# Looking among crystals of space group Amm2 that contain sulfur for a set volume per atom

A volume per atom of 27.857 Å³, to within 0.300 Å³, is wanted from among 9 crystals of space group Amm2 that contain sulfur. The volume per atom is worked out in VASP with HSE06, one crystal at a time. Each candidate's mean atomic mass is known beforehand. The values are as follows.

| candidate | mean atomic mass (u) |
|---|---|
| CdCu2SnSe2S2 | 72.53 |
| ZnHg3TeSe2S | 123.09 |
| ZnCd3Se3S | 83.95 |
| HfCd2Cu4SnS8 | 64.54 |
| ZnCd3TeSe2S | 90.03 |
| Mg2ScCuS4 | 35.67 |
| ZnCd3Te3S | 102.18 |
| Mg3ZnTeSe2S | 56.99 |
| Mg4GaInAg2S8 | 47.12 |

Earlier results suggest a rule for crystals of space group Amm2 that contain sulfur. Those with a higher mean atomic mass mostly show a larger volume per atom, and the next candidate is picked accordingly.

First candidate: ZnHg3TeSe2S. It gives 28.449 Å³. Too high. The next candidate should have a lower mean atomic mass, so ZnCd3Te3S (102.18 u) is tried. It gives 31.107 Å³. For ZnCd3Te3S, the result moved away from the target rather than towards it. Mean atomic mass is therefore not the whole story. The search continues. Since the value is too high, CdCu2SnSe2S2 is chosen for its lower mean atomic mass of 72.53 u. Its result is 23.099 Å³. On a linear estimate the target needs a mean atomic mass of about 90.15 u. Among the remaining candidates, ZnCd3TeSe2S is closest at 90.03 u. Its result is 28.046 Å³. That result meets the target of 27.857 Å³, and the search stops after four runs.